For Si2GeSn3N8 (Pm), we are looking for the pressure that gives a volume per atom of 12.85 Å³ within 0.03 Å³. Each run is a PBEsol calculation in VASP 6.6.1. Only 0, 2, 4 and 6 GPa are open to us as settings for the runs.

First up is the run at 0 GPa, which gives 13.41 Å³. Our current value is too high, and pressure lowers the volume per atom. That tells us which side to search, so the next setting was 2 GPa, giving 13.21 Å³. The linear estimate from the two most recent runs is about 5.6 GPa, so we went to the nearest available setting, 6 GPa. That gives 12.84 Å³. This is close enough to the target of 12.85 Å³, and we stop after three runs.